### LaAlO3 (R-3c): finding the biaxial strain in the (11-20) plane that gives a chosen minimum direct gap

The question is which biaxial strain in the (11-20) plane gives LaAlO3 (R-3c) a minimum direct gap of 5.256 eV, to within 0.040 eV. I answered it with HSE06@PBE calculations in GPAW 26.7.0. The structures were relaxed with LDA beforehand. Runs are only available at 0, +1, +2 and +3 %.

First run at 0 %, result 5.879 eV. The value from the first run, at the edge of the available settings, is too high. That leaves one direction only, and +1 % gives 5.391 eV. That moved the right way but too little. At +2 % I get 5.254 eV. That is within the tolerance, so the search stops here. Interpolated, the exact value 5.256 eV falls at about +1.99 %.

Every run above is in the table below, in the order it was made.

```
strain (%)  minimum direct gap (eV)
0                             5.879
1                             5.391
2                             5.254
```